Which of 10 crystals that contain iron has a density of states near the Fermi level of 0.35 states/eV per atom, within 0.03 states/eV per atom? We calculate the density of states near the Fermi level one candidate at a time with PBE in VASP. Prior to these calculations, each structure was relaxed using PBEsol.

For guidance, the known mean atomic mass of every candidate is listed here.

| candidate | structure | mean atomic mass (u) |
|---|---|---|
| Fe2Ni3Ru3 | Pmmm | 73.9 |
| Li2Fe2AsP | P4mm | 38.6 |
| GaFe3 | Cu3Au type | 59.3 |
| FeSbTeC | Pmn2_1 | 79.3 |
| FeCoNiPt | Pmmm | 92.1 |
| SrFeCO2 | P4/mmm | 37.5 |
| VMn2FeO6 | P4/mmm | 31.3 |
| Fe2CoNi4Pd | Pmmm | 64.0 |
| ZnFeTe2 | P-3m1 | 94.1 |
| MnFe3Pd2Pt2 | Pmmm | 103.2 |

Among crystals that contain iron, a higher mean atomic mass has mostly gone with a higher density of states near the Fermi level in earlier results, and the search uses this as a guide.

A first run on FeCoNiPt yields 0.67 states/eV per atom. Too high. Moving to a lower mean atomic mass, we try Fe2CoNi4Pd (64.0 u) and get 0.68 states/eV per atom. Contrary to the rule of thumb, Fe2CoNi4Pd moved further from the target. Mean atomic mass alone does not decide the outcome, and we carry on. With the result too high, we turn to VMn2FeO6, which has a lower mean atomic mass (31.3 u). Result: 0.30 states/eV per atom. A linear estimate based on the last two results gives a mean atomic mass of about 35.6 u. Of the remaining crystals, SrFeCO2 is closest at 37.5 u, and its result is 0.36 states/eV per atom. The search is therefore over: this crystal meets 0.35 states/eV per atom.